## Lattice parameter c of AlGa3O6 (Cm) as a function of pressure

To find the pressure that gives AlGa3O6 (Cm) a lattice parameter c of 5.8176 Å (within 0.0030 Å), we ran a series of PBE calculations in SIESTA 5.4.2. Keep in mind that the calculations are available at 0, 2, 4 and 8 GPa and at no other settings.

A first calculation at 0 GPa returns 5.8381 Å. The current value is too high, and pressure usually shortens the lattice parameters. This points to 2 GPa as the next setting. The run gives 5.8183 Å. This falls inside the tolerance, so no further runs are needed. In total the search took two runs.